# Which biaxial strain in the (10-10) plane brings MoP (WC type) to the desired electron–phonon coupling constant

The task was to determine the biaxial strain in the (10-10) plane that brings the electron–phonon coupling constant of MoP (WC type) to 0.311 within 0.004. I used PBEsol in the unnamed plane-wave code for this. As it stands, we can compute results at 0, +1.5, +3 and +4.5 % and at no other settings.

At 0 %, the first calculation gave 0.266. +1.5 % was tried next, because the first run, made at the end of the range of settings, gave a value that was too low and left candidates on one side only. It gave 0.281. A linear estimate based on the last two runs gives about +4.5 %, so I took the nearest available setting, +4.5 %. It gave 0.352. A linear estimate from the last two runs places the target at about +2.8 %. I ran the nearest available setting, +3 %, and obtained 0.308. With this result the target is met within the tolerance, after four runs.